# Target minimum optical phonon frequency within a set of crystals of space group P3m1

The aim is to find which of 12 crystals of space group P3m1 has a minimum optical phonon frequency of 33 cm⁻¹, to within 4 cm⁻¹. The minimum optical phonon frequency is calculated for one candidate at a time with PBE in VASP 6.6.1.

The mean nearest-neighbour distance of each candidate is known from earlier calculations and is listed below.

```
candidate   mean nearest-neighbour distance (Å)
MgHg3Te2S2                                2.651
LuY2Ni3Sb3                                2.720
Al2InN3                                   1.934
MnCdTe2                                   2.776
Hg4Te2SeS                                 2.732
LiGaO2                                    1.857
CaZnSe2                                   2.575
In3As2P                                   2.629
LaYO3                                     2.333
TaNbSi                                    2.556
LiYSeO                                    2.179
Al2GaSb2As                                2.588
```

Previous results show a tendency, within crystals of space group P3m1, for a larger mean nearest-neighbour distance to go with a lower minimum optical phonon frequency. This informs the order in which candidates are examined.

1. The search starts with LiGaO2, which gives 129 cm⁻¹.
2. The result lies above the target. The next choice, TaNbSi, has a larger mean nearest-neighbour distance of 2.556 Å and gives 132 cm⁻¹.
3. TaNbSi does not follow the expected trend: its result is further from the target. The mean nearest-neighbour distance alone is therefore not a reliable guide, and the search carries on. Since the result is above the target, MnCdTe2 is chosen next for its larger mean nearest-neighbour distance of 2.776 Å. Its result is 32 cm⁻¹.

This crystal is therefore the one being looked for.